Among 12 crystals of space group P3m1 that contain selenium, the one with an elastic constant C12 of 31.68 GPa, within 0.80 GPa, was sought by calculating one candidate after another with PBE in VASP. For each candidate, the mean nearest-neighbour distance is already known from previous calculations and is shown below.

```
candidate    mean nearest-neighbour distance (Å)
Cd2TeSe                                   2.7336
Cd4Te2SeS                                 2.7093
Mg2Cd2TeSe3                               2.6505
MgHg2Te2Se                                2.7450
MgCd3Te2Se2                               2.7341
Mg2Hg2SeS3                                2.5268
Zn2BeSeS2                                 2.2567
GeSn2Te2Se                                2.9471
MgZn2Te2Se                                2.6288
Mg3Cd3Se5S                                2.5927
Cd2SnSeS2                                 2.6561
LiYSeO                                    2.1788
```

Among crystals of space group P3m1 that contain selenium, a larger mean nearest-neighbour distance has mostly gone along with a lower elastic constant C12 in earlier results, which served as a guide in this search.

1. The first calculation, for LiYSeO, gives an elastic constant C12 of 77.68 GPa.
2. To bring the value down, the search moves to a larger mean nearest-neighbour distance and takes MgHg2Te2Se (2.7450 Å), which gives 28.34 GPa.
3. A linear estimate from the two latest results places the target near a mean nearest-neighbour distance of 2.7067 Å, so Cd4Te2SeS, whose mean nearest-neighbour distance of 2.7093 Å is the closest among those remaining, is next. It gives 32.70 GPa.
4. Since the result lies above the target, the next candidate has a larger mean nearest-neighbour distance. It is Cd2TeSe, at 2.7336 Å, and it gives 32.10 GPa.

This is the crystal that was sought, and the search ends here.